**Effect of biaxial strain in the (001) plane on the mean nearest-neighbour distance of ZrHfTiN3 (Imm2)**

At which biaxial strain in the (001) plane does the mean nearest-neighbour distance of ZrHfTiN3 (Imm2) reach 2.1693 Å, within 0.0020 Å? Calculations with PET-OMAD-S in UPET answer this. The data set covers -3, -2, -1 and 0 % and no other settings.

The search begins at -1 %, with a result of 2.1780 Å.

So far the result is too high. We know that stretching a crystal usually moves its atoms apart. This points to -2 %, which gives 2.1699 Å.

The result is within the tolerance, so no further run is needed.